The band gap of crystals of three elements: finding a suitable crystal

Which of 15 crystals of three elements has a band gap of 1.2 eV, within 0.1 eV? To answer this, we calculate the band gap of one candidate after another with RPBE in Quantum ESPRESSO. The structures on which these results rest had been relaxed with PBE beforehand.

The known values of the mean atomic mass for the candidates are given in the following table.

```
candidate             mean atomic mass (u)
VNiPt (Imm2)                           102
In2SbP (P-4m2)                          96
ScAl5N6 (R32)                           22
Hf2Mo5N7 (C2/m)                         67
YPtBi (half-Heusler)                   164
TiNb3N4 (R-3m)                          48
Al4As3P (P-43m)                         45
ZnSiO3 (C2/m)                           28
AlGa2N3 (P3m1)                          35
La2CrO6 (I-42m)                         47
CrBi2O6 (I-42m)                         63
Ag4Br3Cl (Pm-3m)                        88
TaAsO4 (Cmmm)                           53
CdHgS2 (P3m1)                           94
AlBiO3 (R32)                            57
```

Earlier results for crystals of three elements show that those with a higher mean atomic mass mostly have a smaller band gap. This guides the choice of the next candidate. The search starts at Ag4Br3Cl, whose calculated band gap is 0.8 eV. Since the value is too low, the next candidate should have a lower mean atomic mass. We choose Hf2Mo5N7 (67 u), which gives 0.0 eV. For Hf2Mo5N7, the value moved away from the target rather than toward it. The mean atomic mass is therefore not the only factor, and the search goes on. As the result is too low, we proceed to ZnSiO3, whose mean atomic mass of 28 u is lower. The calculation gives 2.9 eV. A straight line through the last two results puts the target at a mean atomic mass of about 51 u. Of the remaining candidates, TaAsO4 comes nearest (53 u), and it gives 1.1 eV. This crystal is therefore the one sought, and the search ends here.